**Adjustment of the lattice parameter c of GaB3As2N2 (Pmm2) by pressure**

The aim is to determine the pressure for which GaB3As2N2 (Pmm2) attains a lattice parameter c of 5.46 Å, within a tolerance of 0.01 Å. The calculations are carried out in VASP 6.6.1 with rev-vdW-DF2. Calculations are available only at the following settings: 0, 2, 4 and 8 GPa.

The initial setting is 0 GPa, and the corresponding result is 5.51 Å. So far the result is too high. It is known that pressure usually shortens the lattice parameters. The search therefore moves to 2 GPa, which yields 5.50 Å. From the last two runs, a linear estimate puts the target at about 10.0 GPa. Of the settings available, 8 GPa lies closest, and there the result is 5.46 Å. With this result inside the tolerance, the search is complete after three runs.

The table that follows gathers all of the runs described above, in their original order.

| pressure (GPa) | c (Å) |
|---|---|
| 0 | 5.51 |
| 2 | 5.50 |
| 8 | 5.46 |